We look for the pressure that brings the lattice parameter c of Al4Ni (C2/m) to 6.4687 Å. A deviation of 0.0100 Å is allowed. The method is PBE, in SIESTA. The choice of setting is limited to 0, 5, 10 and 15 GPa.

We begin at 0 GPa and get 6.6789 Å. The result is too high. Recall that pressure usually shortens the lattice parameters. We therefore try 10 GPa and get 6.4975 Å. This moved toward the target, but not far enough. The next run is at 15 GPa. It gives 6.4313 Å. No setting meets the target. The settings 10 GPa and 15 GPa are neighbours, and 6.4687 Å lies between their results. Neither is close enough. The nearest is 10 GPa, which gives 6.4975 Å. Linear interpolation puts the target at about 12.2 GPa.